On the biaxial strain in the (001) plane required for a given band gap in Rb2WO4 (C2/m)

The aim is to find the biaxial strain in the (001) plane at which Rb2WO4 (C2/m) has a band gap of 4.540 eV, to within 0.004 eV. Calculations were carried out with PBEsol in Quantum ESPRESSO. Runs can be carried out at 0, +0.75, +1.5 and +2.25 % and at no other settings.

The search begins at 0 %, where the result is 4.601 eV.
With the first run at the outermost setting and its value too high, only settings on the opposite side are left to consider. The next run, at +0.75 %, gives 4.572 eV.
The last two runs, joined by a straight line, point to approximately +1.58 %. At +1.5 %, the closest available setting, the value is 4.542 eV.
As this lies within the tolerance around the target value, 4.540 eV, the search stops here after three runs.